Pressure as a means to set the density of TiTaRu2 (Heusler)

For TiTaRu2 (Heusler), the density is to reach 11.79 g/cm³, within 0.03 g/cm³. The pressure needed for this is found with revPBE calculations in SIESTA 5.4.2. The available runs are limited to 0, 3, 6 and 12 GPa.

Starting at 0 GPa, the value is 11.49 g/cm³. So far the value is too low. It is known that pressure raises the density. The search therefore moves to 6 GPa, which gives 11.78 g/cm³. This is within the tolerance. The search ends here.